## Screening crystals of space group P4/mmm for one particular formation energy

Here are 11 crystals of space group P4/mmm. We want one whose formation energy comes to -1.03 eV/atom, within 0.10 eV/atom. Candidates are calculated one after another with PBEsol in Quantum ESPRESSO.

Each candidate comes with a known mean atomic mass:

```
candidate   mean atomic mass (u)
InCuPt2                   142.13
Ba3ZrTi2O9                 49.53
Rb4HCl3                    56.15
La2GaRuO6                  54.46
ScAl2InN4                  33.72
Sr2TiRuO6                  42.02
AlCu                       45.26
HfTi2PbS6                  67.38
Ba2NbAlO6                  49.05
Co3Cu                      60.09
AlAgRe2                   126.82
```

Past calculations on crystals of space group P4/mmm point to a trend. A higher mean atomic mass mostly comes with a higher formation energy. This guides the choice of candidates.

1. The search opens with InCuPt2. Its formation energy is -0.37 eV/atom.
2. The result is too high. The next pick is AlAgRe2, with a lower mean atomic mass of 126.82 u. It returns 0.53 eV/atom.
3. Against expectation, the result for AlAgRe2 drifts away from the target. So the mean atomic mass is only part of the picture. The search carries on. The next candidate, Co3Cu, has a lower mean atomic mass of 60.09 u and gives 0.10 eV/atom.
4. That is too high, so the next candidate should have a lower mean atomic mass. The choice is ScAl2InN4, whose mean atomic mass is 33.72 u. It gives -0.97 eV/atom.

That makes this crystal the answer. It took four runs to find it.